Screening of crystals with the Heusler structure for heat capacity at 300 K

Among 12 crystals with the Heusler structure, a crystal is sought whose heat capacity at 300 K equals 23.7 J/(K·mol of atoms), within 0.1 J/(K·mol of atoms). Each candidate is calculated in turn with PBEsol in VASP. Each candidate's mean nearest-neighbour distance, from earlier calculations, appears in the table below.

| candidate | mean nearest-neighbour distance (Å) |
|---|---|
| AlGaRu2 | 2.5832 |
| LiAl2Ir | 2.5957 |
| HfInCu2 | 2.7326 |
| Li2AgAu | 2.6638 |
| ZrInAu2 | 2.9086 |
| NbGaNi2 | 2.5580 |
| LiAlAu2 | 2.6857 |
| LiPd2Si | 2.5442 |
| HfAlNi2 | 2.6048 |
| LiGa2Rh | 2.5936 |
| LuInPd2 | 2.8660 |
| ScAlPd2 | 2.7308 |

For crystals with the Heusler structure, earlier results indicate that the heat capacity at 300 K is mostly higher where the mean nearest-neighbour distance is larger. This trend guides the choice.

The search starts with HfInCu2, whose heat capacity at 300 K is found to be 24.8 J/(K·mol of atoms).

The value is above the target. Moving to a smaller mean nearest-neighbour distance, the search turns to HfAlNi2 (2.6048 Å), which gives 24.2 J/(K·mol of atoms).

A smaller mean nearest-neighbour distance is needed after this high result, and LiPd2Si, at 2.5442 Å, is calculated next, giving 22.8 J/(K·mol of atoms).

According to a linear estimate from the last two results, the target corresponds to a mean nearest-neighbour distance of about 2.5832 Å. The nearest remaining candidate is AlGaRu2, at 2.5832 Å, which yields 23.7 J/(K·mol of atoms).

Since its value falls within the tolerance, this crystal is the one sought.